At which thickness of a film with (0001) faces does Cs (hcp) reach a density of states near the Fermi level of 1.191 states/eV per atom, within 0.009 states/eV per atom? We settle this with r2SCAN+D3(BJ) calculations done in GPAW. Before these calculations, the structures had already been relaxed with PBE. The calculations can be done at 4.4, 8.8, 13.2 and 17.6 Å and at no other settings.

The search begins at 8.8 Å, with a result of 1.126 states/eV per atom. The result falls short of the target, but one run alone cannot show which way to move. We therefore ran 4.4 Å, which gives 1.025 states/eV per atom. The direction was wrong. On the other side, at 13.2 Å, the result is 1.169 states/eV per atom. The direction was right, but the step was too short. At 17.6 Å, further along, the result is 1.195 states/eV per atom. This lies close enough to the target value of 1.191 states/eV per atom, so no further runs are needed.